# Screening films with (100) faces by ionisation energy

The goal here is to find, among 11 films with (100) faces, one with an ionisation energy of 4.7 eV, within 0.1 eV. Candidates were calculated one after another with PBEsol in the unnamed plane-wave code.

Below, each candidate is listed with its band gap as found in earlier calculations.

```
candidate        crystal structure    film  band gap (eV)
MgAg2GeTe4(100)              I-42m  15.8 Å          0.396
NbGaO4(100)                  I-4m2   7.6 Å          2.980
MgGeN2(100)                 Pna2_1  11.0 Å          1.389
AlCu2BS4(100)                  I-4  10.1 Å          0.635
BeAg2SnS4(100)                 I-4   5.6 Å          1.816
ZnCd2S3(100)                    C2  12.0 Å          1.680
Rb2SiI5Br(100)                I4mm   3.9 Å          1.046
K2Na3Cl5(100)               I4/mmm   8.4 Å          4.348
Cd3SeS2(100)                  Imm2   6.3 Å          1.651
SiGe2Pb(100)                Pmn2_1   8.4 Å          0.171
KLaTi2O6(100)                I-42m  10.9 Å          2.429
```

For films with (100) faces, previous calculations suggest a simple rule: where the band gap is larger, the ionisation energy is mostly higher. The next candidate is picked accordingly. A first calculation for KLaTi2O6(100) yields an ionisation energy of 6.2 eV. The result lies above the target. We therefore moved to a smaller band gap and tried SiGe2Pb(100) (0.171 eV), which gives 4.7 eV. The search is finished: this is the crystal that was sought, found after two runs.